At which strain along [001] under uniaxial stress does VPt (Pmma) reach a Fermi velocity of 3.135 ×10⁵ m/s, within 0.006 ×10⁵ m/s? This is answered with WC calculations in FLEUR. Structure relaxation had been done separately with r2SCAN. Only the settings 0, +1.5, +3 and +4.5 % are available for calculation.

At +1.5 %, the first run yields 3.096 ×10⁵ m/s. Too low a value results. A second run at +4.5 % is made to find the direction and gives 3.001 ×10⁵ m/s. Drawing a straight line through the last two runs gives about +0.3 %. At 0 %, the nearest available setting, the result is 3.131 ×10⁵ m/s. This is within the tolerance. The search is complete.